At which strain along [100] under uniaxial stress does the volume per atom of Si2GeSn (Cm) reach 24.201 Å³, within 0.020 Å³? To answer this, we ran MACE-MPA-0 calculations in MACE. Runs exist for -3.6, -2.4, -1.2 and 0 % and for no other settings.

At 0 %, the first result is 24.535 Å³.

The value so far is too high. Since stretching a crystal usually gives it more volume, the next setting to try is -2.4 %, which gives 24.320 Å³.

A straight line through the last two runs reaches the target at about -3.7 %. The nearest available setting is -3.6 %, which gives 24.208 Å³.

It is within the tolerance, so the search is done after three runs.